Of 12 crystals that contain zinc, one was sought with an elastic constant C13 of 31.47 GPa, within 3.00 GPa. The elastic constant C13 was calculated candidate by candidate, using LDA in CP2K. The table below records the formation energy of the candidates, taken from earlier calculations.

| candidate | formation energy (eV/atom) |
|---|---|
| ZnHgSe2 (P6_3mc) | -0.41 |
| ZnGeTe2 (R-3m) | -0.12 |
| HgZnTe2 (P3m1) | -0.26 |
| Zn2GaPN4 (I-4) | -0.78 |
| ZnSiN2 (R-3m) | -0.73 |
| ZnCdSe2 (P3m1) | -0.58 |
| ZnPbTe2 (P3m1) | -0.24 |
| ZnGa2SiAs4 (I-42m) | -0.25 |
| ScZnInO4 (R3m) | -2.45 |
| ZnAlGaSe4 (I-4) | -0.73 |
| Zn2HgSeS2 (P3m1) | -0.61 |
| CdZnS2 (P3m1) | -0.77 |

Earlier results for crystals that contain zinc showed that those with a higher formation energy mostly had a lower elastic constant C13. This guided the choice of candidates.

Run 1 was on ZnAlGaSe4. The elastic constant C13 came to 37.06 GPa. Result too high. Moved to a higher formation energy with Zn2HgSeS2 (-0.61 eV/atom): 50.17 GPa. Zn2HgSeS2 went the wrong way, against the rule of thumb. The formation energy evidently did not decide the result alone. Continued. Since the value was too high, the next candidate needed a higher formation energy. ZnHgSe2, at -0.41 eV/atom, was run and gave 44.34 GPa. The last result was above the target. Next was ZnPbTe2, chosen for its higher formation energy of -0.24 eV/atom, and it gave 19.85 GPa. Linear estimate from the last two results: target at a formation energy of about -0.32 eV/atom. Closest remaining candidate was HgZnTe2 (-0.26 eV/atom). Result: 31.84 GPa. Its result lay within the tolerance, so this was the crystal looked for. The search ended after five runs.